A worked search: matching a target work function among films that contain cadmium

The task is to pick, from 10 films that contain cadmium, the one whose work function is 3.79 eV within 0.07 eV. We work through the candidates one by one, using PBEsol in Quantum ESPRESSO 7.5. The following table collects the mean nearest-neighbour distance of each candidate from earlier calculations.

| candidate | crystal structure | film | mean nearest-neighbour distance (Å) |
|---|---|---|---|
| LiCd(10-10) | R-3m | 3.5 Å | 2.84 |
| Li2CdAg4Pb(110) | – | 9 Å, Pb at the surface | 2.76 |
| Sc4CdPb(11-20) | P-6m2 | 7.5 Å | 2.95 |
| Cd3Os4Si3(100) | C2/m | 7.0 Å | 2.51 |
| Cd3Cu2O5(001) | – | 12 Å, Cu at the surface | 2.19 |
| Cd3Pd(111) | Cu3Au type | 9.6 Å | 2.83 |
| LiCdAg2(110) | P4/mmm | 9.1 Å | 2.75 |
| CdAg3(0001) | P6_3/mmc | 9.5 Å | 2.88 |
| Li3Cd(110) | Fm-3m | 4.7 Å | 2.85 |
| CdSiP2(11-20) | R3m | 5.9 Å | 2.28 |

Earlier results for films that contain cadmium show that those with a larger mean nearest-neighbour distance mostly have a smaller work function. We can use this to guide our choice.

First up is Cd3Cu2O5(001), for which we obtain 5.97 eV. The result is above the target. Following the rule of thumb, we move to a larger mean nearest-neighbour distance and choose Li3Cd(110) (2.85 Å), which gives 3.08 eV. A linear estimate from the last two results suggests a mean nearest-neighbour distance of about 2.69 Å. Among the crystals still left, LiCdAg2(110) is nearest, at 2.75 Å. Its result is 3.82 eV. This lies within the tolerance, so the search ends with this crystal.